Among 14 crystals of four elements, we look for one with a maximum zone-centre phonon frequency without LO shift of 169.51 cm⁻¹, to within 20.00 cm⁻¹. Each candidate is calculated in turn with PET-OMat-S, using UPET 0.3.1.

From earlier calculations we already know the bulk modulus of every candidate. They are collected here.

```
candidate     structure  bulk modulus (GPa)
Ta3Si3Ge5C         P3m1                85.8
HfVWC3             P3m1               285.9
MgSn2Se2S         P-3m1                55.8
ScAl2RuO6            R3               193.5
Fe2CoNiB2          Pma2               214.1
NaLaNi4Si2        P-6m2                69.5
AlB2AsP2          I-4m2               117.3
Cs2TlAuI6        P4/mmm                12.2
TiVMoC2             R3m               225.3
AlGaIn2Sb4           Pm                40.6
HfTi2CN2          P-3m1               246.9
Ga3InAsN3          P3m1               107.2
Zr2HfCN2           C2/m               232.6
Ti4Nb4Si5Ge3         Pm               132.1
```

We are guided by earlier results for crystals of four elements, in which those with a higher bulk modulus mostly show a higher maximum zone-centre phonon frequency without LO shift.

1. Our first choice is Zr2HfCN2. The result is 610.27 cm⁻¹.
2. That is too high, so we turn to a crystal with a lower bulk modulus: Cs2TlAuI6, whose bulk modulus is 12.2 GPa. It gives 156.72 cm⁻¹.

So this is the crystal in question, and no further candidates need to be checked.